Using VASP 6.6.1 with PBEsol, we determined which biaxial strain in the (110) plane brings the strain normal to the plane of Mg2Si (antifluorite) to -0.24 %, allowing a deviation of 0.04 %. Runs are available at -1, -0.5, +0.5 and +1 % and at no other settings.

At +1 %, the calculated value is -0.42 %. Because a crystal that is stretched in a plane usually gets thinner across it, a result that is too low points towards +0.5 %. The calculation at that setting gives -0.21 %. This lies within the tolerance, and the search ends here.